The question is which of 11 crystals that contain silicon has an elastic constant C12 of 96.6 GPa, within 4.0 GPa. The elastic constant C12 is calculated with PET-OMAD-S in UPET 0.3.1, one candidate at a time. Values of the volume per atom from earlier calculations are available for all candidates and are given in the table.

```
candidate           volume per atom (Å³)
Si2Ge3Sn2C (R3m)                  21.345
SiGe (rock salt)                  17.270
Lu2Sc2Si3 (P-6m2)                 24.670
SiGe3Sn2N8 (R-3m)                 10.704
TaNb3Si2C6 (P3m1)                 12.776
Ti2ZnCuSi4 (P-4m2)                13.553
Y4Pd4SiBi (P4/m)                  20.988
Si7Ge3 (R3m)                      20.769
Al4SiC2 (R-3m)                    14.048
Si3Sn2C5 (R3m)                    12.514
Si3GeSn2 (P3m1)                   24.601
```

The choice was guided by earlier results for crystals that contain silicon, in which a larger volume per atom usually accompanied a lower elastic constant C12.

A calculation for Lu2Sc2Si3, the first candidate, yields 67.2 GPa. Since the value falls short of the target, the next candidate is Y4Pd4SiBi, whose volume per atom is smaller at 20.988 Å³. Its result is 69.9 GPa. The result lies below the target, and the search moves to a smaller volume per atom. For Al4SiC2 (14.048 Å³) the calculation yields 91.4 GPa. According to a linear estimate, the target corresponds to a volume per atom of about 12.369 Å³. The candidate closest to this among those left is Si3Sn2C5 (12.514 Å³), with a result of 96.6 GPa. This crystal is therefore the one that was sought, and the search ended there.